Worked exercise: using PBEsol in VASP 6.6.1, determine the thickness of a film with (001) faces for which the electron affinity of SnO2 (Pbcn) equals 6.63 eV to within 0.02 eV. It should be borne in mind that the computations are limited to 5.3, 7.9, 10.5 and 13.1 Å.

Starting at 10.5 Å, the result is 6.74 eV. Too high so far. To learn which way the value moves, we add a run at 13.1 Å, which yields 6.75 eV. The direction was wrong, so 7.9 Å, on the opposite side, comes next, giving 6.62 eV. This lies within the tolerance, so we are finished after three runs.